### Finding the biaxial strain in the (0001) plane at which HfSn4Se10 (P-3m1) reaches a target strain normal to the plane

For HfSn4Se10 (P-3m1), the biaxial strain in the (0001) plane is sought at which the strain normal to the plane comes to 1.041 %, with a tolerance of 0.100 %. Each run is an r2SCAN+D3(BJ) calculation in VASP. Calculations are available only at -1.5, -0.75, +0.75 and +1.5 %.

At +0.75 %, the starting point, the value is −0.585 %.

So far the value is too low. It is known that a crystal that is stretched in a plane usually gets thinner across it. The next run accordingly used −0.75 % and obtained 0.555 %.

A linear estimate from the last two runs places the target near −1.39 %. The closest setting that can be used is −1.5 %, and it yields 1.077 %.

With this result inside the tolerance, the search is complete.